We want the pressure that brings the minimum direct gap of H2C11OF4 (P-1) to 1.958 eV, give or take 0.030 eV. Calculations with SCAN, run in VASP 6.6.1, are used to find it. The geometries used here come from an earlier relaxation with r2SCAN+D3(BJ). Worth bearing in mind that runs are limited to 0, 2, 4 and 6 GPa.

A first calculation at 2 GPa comes out at 2.009 eV.

That is too high, and one run does not show which way to go, so a second run is made at 6 GPa. It gives 1.779 eV.

The target lies between the results at 2 GPa and 6 GPa, so the next run is at 4 GPa, between the two. It gives 1.881 eV.

Search ends without a match. The target of 1.958 eV falls between the results for 2 GPa and 4 GPa, adjacent settings, and both miss by more than the tolerance. Best available: 2 GPa, giving 2.009 eV. Linear interpolation puts the target at roughly 2.8 GPa.